Here we search for one setting. What biaxial strain in the (110) plane brings the in-plane stress of AgCl (rock salt) to −0.45 GPa? We accept any result within 0.10 GPa. The runs use VASP with PBE. Keep in mind that we cannot pick any setting we like. Runs exist for -3, -1.5, +1.5 and +3 % and nothing else.

Our starting point is +3 %. There the value is 1.01 GPa.

So far the value is too high. Since more stretching needs more tensile stress, the search moves to −1.5 %. That run gives −0.49 GPa.

That is within the tolerance, so the search ends.